We look for a crystal among 8 crystals of space group P4mm that contain gold whose elastic constant C12 is 86.4 GPa, to within 3.0 GPa. Each candidate is calculated in turn with PET-OMat-S, using UPET.

The following table lists the formation energy of each candidate, taken from earlier calculations.

| candidate | formation energy (eV/atom) |
|---|---|
| Ni3Au5 | 0.047 |
| BaTaAl4Au4 | -0.271 |
| ZrInCoAu | -0.270 |
| Au5Pd3 | -0.075 |
| BaTiAl4Au4 | -0.417 |
| LaYAu2Bi4 | -0.572 |
| Cd3CoAgAu3 | 0.034 |
| ZrInFeAu | -0.209 |

Earlier results for crystals of space group P4mm that contain gold show that those with a higher formation energy mostly have a higher elastic constant C12. This guides the choice of the next candidate. The search begins with BaTaAl4Au4. Its calculated elastic constant C12 is 65.9 GPa. That is below the target, so we choose ZrInFeAu, whose formation energy of -0.209 eV/atom is higher. It gives 85.5 GPa. Since this is within the tolerance of the target, no further crystals need to be examined.